We have 12 crystals of space group I-42d. We want one whose lattice parameter a is 5.530 Å, give or take 0.040 Å. The lattice parameter a comes from optB88-vdW calculations in CP2K, one crystal after another.

Known in advance: the mean atomic mass of each candidate. Here it is:

```json
[
  {"candidate": "LiAlTe2", "mean atomic mass (u)": 72.3},
  {"candidate": "GaCuSe2", "mean atomic mass (u)": 72.8},
  {"candidate": "GaAlAs2", "mean atomic mass (u)": 61.6},
  {"candidate": "CdSiAs2", "mean atomic mass (u)": 72.6},
  {"candidate": "ZnGeP2", "mean atomic mass (u)": 50.0},
  {"candidate": "InCuTe2", "mean atomic mass (u)": 108.4},
  {"candidate": "CdGeAs2", "mean atomic mass (u)": 83.7},
  {"candidate": "LiGaS2", "mean atomic mass (u)": 35.2},
  {"candidate": "GaAuS2", "mean atomic mass (u)": 82.7},
  {"candidate": "AgPN2", "mean atomic mass (u)": 41.7},
  {"candidate": "SiS2", "mean atomic mass (u)": 30.7},
  {"candidate": "CdGeP2", "mean atomic mass (u)": 61.7}
]
```

Earlier results for crystals of space group I-42d give a useful rule. A higher mean atomic mass mostly comes with a larger lattice parameter a. So the mean atomic mass guides the choice.

The first candidate is CdSiAs2. Its lattice parameter a comes out at 6.011 Å. Since the result is too high, we choose a crystal with a lower mean atomic mass. This is ZnGeP2, at 50.0 u. Its result is 5.527 Å. The result is within the tolerance of the target. We have found the crystal.